For Ti4Si3Ge (Fmmm), the aim was to find the strain along [001] under uniaxial stress at which the uniaxial stress reaches -1.839 GPa, to within 0.200 GPa. The calculations were made with r2SCAN in GPAW. As it stands, we can compute results at -2.4, -1.2, +1.2 and +2.4 % and at no other settings.

I began at +2.4 %, which gave 1.550 GPa.

With the result too high, I relied on the fact that more stretching needs more tensile stress. That points towards +1.2 %, which gave 0.769 GPa.

On a straight line through the two latest runs, the target falls at about -2.8 %. The run at -2.4 %, the closest available, gave -1.803 GPa.

With this result the target is met within the tolerance, after three runs.